### Lattice parameter a of HgS (zinc blende) as a function of share of S replaced by Se

We search for the share of S replaced by Se that brings the lattice parameter a of HgS (zinc blende) to 5.9992 Å. The tolerance is 0.0100 Å. All runs use PET-OMAD-S in UPET. We can run at 0, 25, 50, 75 and 100 %. No other settings are possible.

At 25 %, the first run yields 5.9382 Å. Too low so far. To find the direction, we try 75 %. The result is 6.0678 Å.

A linear estimate from the last two runs points to about 49 %. We run at 50 %, the closest setting available. The result is 6.0027 Å. This is within the tolerance of the target, 5.9992 Å. The search ends here, after three runs.